# Finding the biaxial strain in the (001) plane that gives Ba3HfSn2O9 (P4/mmm) the wanted volume per atom

Using PBE in VASP, I search for the biaxial strain in the (001) plane at which the volume per atom of Ba3HfSn2O9 (P4/mmm) equals 14.21 Å³, within 0.03 Å³. The settings at which I am able to carry out runs are -3, -2, -1 and 0 %.

I begin at -3 %, which gives 14.04 Å³. My result is too low at this point. Since stretching a crystal usually gives it more volume, the next setting should be -2 %. It gives 14.23 Å³. The result is close enough to the target, so I end the search after two runs.